**A search over crystals that contain calcium for a chosen volume per atom**

Which of 9 crystals that contain calcium has a volume per atom of 11.57 Å³, give or take 0.30 Å³? To answer this, we calculate the volume per atom of one candidate after another, using PBE in VASP 6.6.1. For each candidate we already know the mean atomic mass, as listed below.

| candidate | structure | mean atomic mass (u) |
|---|---|---|
| Ca2NiGe3 | Pnnm | 59.46 |
| CaNi2O4 | I4_1/a | 31.64 |
| CaMg2Bi2 | P-3m1 | 101.33 |
| Ca2Ni7P4 | Pmn2_1 | 47.30 |
| CaZn2AsP | P3m1 | 55.35 |
| CaAlGa2Ni2 | Cmcm | 53.98 |
| Ca2SnTeO6 | C2/m | 42.25 |
| BaCaWPbO6 | I-4 | 66.44 |
| Ca2ZrRuO6 | C2/m | 36.84 |

Among crystals that contain calcium, earlier results show that the volume per atom is mostly larger when the mean atomic mass is higher, which gives us a sensible order in which to test the candidates.

As a first candidate we take CaZn2AsP, which gives 20.38 Å³.

Because the value is above the target, we look for a lower mean atomic mass and take CaNi2O4 (31.64 u). Its result is 11.68 Å³.

This matches the target of 11.57 Å³, so the search stops after two runs.